Using PBEsol in VASP 6.6.1, the bulk modulus of GaAs (zinc blende) is calculated at several values of the share of As replaced by N until it comes to 133.9 GPa, within 6.0 GPa. The calculations are limited to 0, 25, 50, 75 and 100 %, and no other settings are possible.

We start at 25 % and obtain 84.1 GPa. The result lies below the target. To find the direction, a second point is calculated at 50 %. It gives 108.2 GPa. Drawing a straight line through the last two points puts the target near 77 %. We run at 75 %, the closest setting, and get 136.4 GPa. With this, the target 133.9 GPa is met within the tolerance. The search is complete.

All runs from this search are collected below in the order they were carried out.

```
share replaced (%),bulk modulus (GPa)
25,84.1
50,108.2
75,136.4
```